## Selecting from films that contain sulfur by their ionisation energies

Calculations with PBE0@PBE, carried out in GPAW for one candidate after another, are used to find which of 12 films that contain sulfur has an ionisation energy of 6.911 eV within 0.080 eV. For the structures themselves, a prior relaxation with PBEsol was used.

For every candidate the band gap is already known from earlier calculations. The table below collects these values.

```
candidate         crystal structure    film  band gap (eV)
Cs2S3(100)                   Cmc2_1   7.6 Å          3.561
SiS2(110)                     I-42d   7.6 Å          4.153
MgZn2SeS2(11-20)               P3m1   7.8 Å          4.311
Pb3SeS2(110)                 I4/mmm   6.0 Å          2.626
Zn2SeS(10-10)                P6_3mc   6.7 Å          3.613
Na3PS4(001)                   I-43m  17.3 Å          4.241
Be2CdHgS4(11-20)               P3m1   5.6 Å          3.760
CdPbS2(10-10)                  R-3m   5.8 Å          2.533
GaInS3(11-20)                   R3c   6.4 Å          2.785
Li3PS4(100)                   I-42m   5.5 Å          4.611
BiS2(001)                      C2/m   4.4 Å          2.942
Pb4TeSe2S(100)                 C2/m  14.2 Å          2.091
```

For films that contain sulfur, earlier results link a larger band gap to a higher ionisation energy in most cases. The choice of the next candidate follows this rule.

Calculated first, BiS2(001) has an ionisation energy of 6.371 eV. This is too low, so a crystal with a larger band gap comes next: Zn2SeS(10-10), with 3.613 eV. It gives 6.685 eV. According to a straight line through the two most recent results, the target corresponds to a band gap of about 4.096 eV. Of the crystals not yet calculated, SiS2(110), with 4.153 eV, lies nearest, and it gives 7.857 eV. Drawing a straight line through the last two points, one expects the target at a band gap of roughly 3.717 eV. The nearest remaining crystal is Be2CdHgS4(11-20), with 3.760 eV, which yields 7.009 eV. No further candidate remains whose band gap lies between 3.613 eV and 3.760 eV, the range in which the results so far and the rule of the search locate a crystal with 6.911 eV. The best approach to it was made by Be2CdHgS4(11-20), at 7.009 eV, and the search is concluded.